## Target film height of GaSe (single layer): search over the biaxial strain in its plane

The film height of GaSe (single layer) is to be brought to 4.776 Å, within 0.006 Å, by choosing the biaxial strain in its plane. Calculations use PBEsol in Quantum ESPRESSO 7.5. Only the settings -1.2, 0, +1.2 and +2.4 % are available for calculation.

The search starts at +1.2 %, which gives 4.739 Å. This is below the target. Since one run gives no direction, a second is made at −1.2 %. The result is 4.820 Å.

A linear estimate gives about +0.1 %. The nearest setting that can be used is 0 %. It gives 4.780 Å. The deviation from 4.776 Å is within the tolerance. In total, the search took three runs.

All runs described above are collected in the following table in chronological order.

| strain (%) | height (Å) |
|---|---|
| 1.2 | 4.739 |
| −1.2 | 4.820 |
| 0 | 4.780 |